Goal: find the biaxial strain in the (001) plane at which Al4B3P7 (Cm) has a band gap of 0.81 eV, give or take 0.01 eV. Method: PBE in VASP 6.6.1. For this check, the available settings are -0.5, 0, +0.5 and +1 %, so the answer has to come from one of those.

Run 1 at +1 % comes out at 0.95 eV. The value from the first run is too high, and that run used the end setting of the range. So the only settings worth trying are on the opposite side. With 0 % the result is 0.85 eV. Drawing a straight line through the last two results puts the target near -0.40 %. I ran the nearest setting, -0.5 %, and got 0.81 eV. That is within the tolerance, so the search stops here.